Search for a target minimum optical phonon frequency among crystals of space group P3m1

We sought the crystal among 12 crystals of space group P3m1 whose minimum optical phonon frequency is 72 cm⁻¹, within 7 cm⁻¹. The minimum optical phonon frequency was calculated for one candidate at a time with PBEsol in VASP.

Earlier calculations provide the mean nearest-neighbour distance for every candidate. These values are given in the following table.

| candidate | mean nearest-neighbour distance (Å) |
|---|---|
| CdSnP2 | 2.5025 |
| Hg4TeS3 | 2.5807 |
| CuAg | 2.5911 |
| AgPd2Sn2 | 2.6933 |
| ScIn2N3 | 2.1222 |
| MgSiN2 | 1.7846 |
| GaBPN | 1.7734 |
| Mg4SiGeO8 | 1.8083 |
| Cd2PCl | 2.5290 |
| TiVCN | 2.0921 |
| CdSnPbSe3 | 2.9156 |
| AlBiAsP | 2.5093 |

The search is guided by a trend seen in earlier results for crystals of space group P3m1. In these, a larger mean nearest-neighbour distance is mostly accompanied by a lower minimum optical phonon frequency.

AlBiAsP was calculated first and gave a minimum optical phonon frequency of 35 cm⁻¹.

To raise the result, the next candidate needed a smaller mean nearest-neighbour distance. CdSnP2, with 2.5025 Å, gave 44 cm⁻¹.

The value was too low. The next candidate, ScIn2N3, has a smaller mean nearest-neighbour distance of 2.1222 Å, and it gave 70 cm⁻¹.

It is therefore the crystal that was looked for. The search required three runs.